At which biaxial strain in the (111) plane does the volume per atom of Li3Sb (Fm-3m) reach 16.784 Å³, within 0.080 Å³? PBE calculations in VASP answer this. Calculations are available only at -2.4, -1.2, 0, +1.2 and +2.4 %.

A first calculation at 0 % yields 17.568 Å³. So far the value is too high. It is known that stretching a crystal usually gives it more volume. Accordingly -1.2 % is tried next and yields 17.154 Å³. A straight line through the last two runs reaches the target at about -2.3 %. The nearest available setting, -2.4 %, gives 16.747 Å³. The result meets the target of 16.784 Å³ within the tolerance. The search is complete.